The aim is to find which of 8 crystals of space group R-3m that contain tungsten has a Young's modulus of 270.7 GPa, to within 8.0 GPa. The Young's modulus is calculated for one candidate at a time with PBEsol in the unnamed code.

The mean nearest-neighbour distance of each candidate is known from earlier calculations and is listed below.

\begin{tabular}{lr}
\hline
candidate & mean nearest-neighbour distance (Å) \\
\hline
Re2W3 & 2.6786 \\
Nb2W3 & 2.7435 \\
CoW & 2.6219 \\
TiW2B6 & 1.9387 \\
NbW4 & 2.7380 \\
WB3 & 1.8662 \\
ZrW3C4 & 2.1849 \\
TiW4 & 2.7045 \\
\hline
\end{tabular}

Previous results show a tendency, within crystals of space group R-3m that contain tungsten, for a larger mean nearest-neighbour distance to go with a lower Young's modulus. This informs the order in which candidates are examined. First to be calculated is Re2W3, with a Young's modulus of 412.0 GPa. This is too high, so a crystal with a larger mean nearest-neighbour distance comes next: Nb2W3, whose mean nearest-neighbour distance is 2.7435 Å. It gives 274.9 GPa. The result is within tolerance of the target, which identifies this as the crystal sought.